This section looks for the strain along [0001] under uniaxial stress that brings the density of HfTaN2 (P-6m2) to 14.764 g/cm³ within 0.007 g/cm³. Each run is a PET-OMAD-S calculation in UPET. Runs can only be done at the following settings: 0, +0.5, +1 and +1.5 %.

The first run, at 0 %, gives 14.819 g/cm³.

It helps to remember that stretching a crystal usually lowers its density. Our value is too high, so +1 % is the next setting on the right side, and it gives 14.749 g/cm³.

The target lies between the results at 0 % and +1 %, so we try +0.5 %, which lies in between. It gives 14.785 g/cm³.

Here the search runs out of settings. 14.764 g/cm³ lies between what +0.5 % and +1 % give, but both results are outside the tolerance. The nearer one comes from +1 %, with 14.749 g/cm³. A straight line between the two results suggests about +0.79 % as the setting that would reach the target.